CHGNet 0.3.0+D3(BJ) calculations with the chgnet package locate the strain along [110] under uniaxial stress giving SrBrF (P4/nmm) a mean nearest-neighbour distance of 2.7244 Å (tolerance 0.0010 Å). Calculations are available only at -3, -2, -1 and 0 %.

The first run, at 0 %, gives 2.7444 Å. The value is too high. Since stretching a crystal usually moves its atoms apart, the next setting is -1 %, which gives 2.7345 Å.

The linear estimate is about -2.0 %. Its nearest available setting, -2 %, returns 2.7246 Å. This is within tolerance of the target, and no further runs are needed.